**A search through crystals that contain selenium for a given band gap**

One of 13 crystals that contain selenium is wanted with a band gap of 1.913 eV, within 0.100 eV. Candidates are calculated one at a time with PBE0@PBE, using GPAW 26.7.0. The structures themselves were not optimized in this step but had already been relaxed with PBEsol. The table below lists the mean atomic mass of each candidate, which is already known.

| candidate | structure | mean atomic mass (u) |
|---|---|---|
| OsSbSe | P2_1/c | 130.32 |
| SnPb2TeSe2 | I4mm | 136.44 |
| Be4Te3Se | P-43m | 62.23 |
| MgCdSeS | Pmm2 | 61.94 |
| Sr2TeSeO6 | Pm | 47.78 |
| Zn3SeS2 | I-4m2 | 56.54 |
| Cd6Te5Se | P3m1 | 115.95 |
| MgSe | rock salt | 51.64 |
| SeO2 | P4_12_12 | 36.99 |
| LiSiBSe4 | I-4 | 51.67 |
| MgZn3Te2SeS | Pm | 73.33 |
| Zn3SeS2 | P3m1 | 56.54 |
| CdSeO4 | Pmn2_1 | 42.56 |

Past results for crystals that contain selenium suggest that a higher mean atomic mass mostly comes with a smaller band gap. The search leans on that tendency when picking candidates.

The calculation begins with SnPb2TeSe2 and returns 0.578 eV.

The result falls short, which calls for a crystal with a lower mean atomic mass. The choice falls on Cd6Te5Se, at 115.95 u, and the calculation gives 1.913 eV.

The result sits close enough to the target to settle the matter, and the search ends with this crystal after two runs.